At which share of Ga replaced by In does the band gap of GaP (zinc blende) come to 0.5 eV, within 0.1 eV? Calculations with PBEsol in VASP give the answer. Calculations are available only at the following settings: 0, 25, 50, 75 and 100 %.

We start at 0 %, which gives 1.5 eV. With the first run at the edge of the range and its value too high, there is just one direction left. We continue with 25 % and obtain 1.2 eV.

A straight line through the last two runs reaches the target at about 83 %. The nearest setting available is 75 %, which gives 0.8 eV. The step helped but did not reach the target, so we continue in the same direction to 100 %. The result is 0.6 eV. That is close enough to the target of 0.5 eV, and the search ends after four runs.